This section determines the biaxial strain in the (0001) plane at which the density of ZnCu (R-3m) equals 8.43 g/cm³ to within 0.02 g/cm³, using PBEsol calculations in the unnamed code. Runs can be performed at 0, +0.75, +1.5 and +2.25 % and at no other settings.

At +1.5 %, the first calculation yields 8.49 g/cm³.

The current value is too high. It is known that stretching a crystal usually lowers its density. The search therefore moves to +2.25 %, which yields 8.40 g/cm³. The target, 8.43 g/cm³, lies between the results for +1.5 % and +2.25 %, which are neighbouring settings, but neither result is within the tolerance. The closest is +2.25 %, with 8.40 g/cm³. A linear interpolation between the two results reaches the target at about +2.00 %.